**The pressure at which NbN (NiAs type) attains a given lattice parameter c**

Which pressure brings the lattice parameter c of NbN (NiAs type) to 5.5383 Å, within 0.0050 Å, was established by successive PBE calculations with Quantum ESPRESSO. Calculations are available only at 0, 5, 10, 15 and 20 GPa, so the search is confined to these settings.

The value obtained at 0 GPa, the starting point, is 5.5644 Å. It is known that pressure usually shortens the lattice parameters. As the result so far was too high, the search continued with 5 GPa, yielding 5.5360 Å. This lies within the tolerance, and the search ended there. The runs suggest, on interpolation, that exactly 5.5383 Å is reached at about 4.60 GPa.